The question was which of 10 crystals of space group C222 had a density of 5.942 g/cm³, within 0.200 g/cm³. The density was calculated with PBEsol in the unnamed plane-wave code, one candidate at a time. The values of the mean atomic mass, known in advance for each candidate, are collected below.

```
candidate    mean atomic mass (u)
TiTa3Si8                    67.95
ZrTaW2Si8                   72.04
Ti2TaSi6                    49.47
Si2SnO6                     30.10
Cd4AuPd3Pb4                149.56
ZrTiGe2O8                   34.36
AlGa2In3Sb6                103.45
AlGa2In3P6                  58.06
Ge3Sn9O16                   55.08
Ta2NbSi2Ge4                 89.06
```

Earlier results for crystals of space group C222 had shown that those with a higher mean atomic mass mostly had a higher density, and this guided the choice. The search began with ZrTaW2Si8, which gave 8.369 g/cm³. This was too high, so a crystal with a lower mean atomic mass was taken next: ZrTiGe2O8, whose mean atomic mass was 34.36 u. It gave 4.868 g/cm³. A straight line through the last two results put the target at a mean atomic mass of about 45.92 u. Of the candidates left, Ti2TaSi6 came nearest, at 49.47 u, and it gave 5.879 g/cm³. This result met the target of 5.942 g/cm³ within the tolerance, so the crystal sought had been identified after three runs.